Choosing the strain along [001] under uniaxial stress to tune the uniaxial stress of Ge2SnPb (Pmm2)

We searched for the strain along [001] under uniaxial stress that brings the uniaxial stress of Ge2SnPb (Pmm2) to −0.29 GPa within 0.05 GPa, using PBE in GPAW 26.7.0. The calculations are limited to -1.6, -0.8, +0.8 and +1.6 %.

At −1.6 %, the starting value is −0.49 GPa. The value so far is too low. Since more stretching needs more tensile stress, the next setting is +0.8 %, which gives 0.31 GPa. From a straight line through the last two runs, the estimate is −1.00 %. The run at −0.8 %, nearest to it, gives −0.27 GPa. That is within tolerance, so no further run is needed. The search took three runs.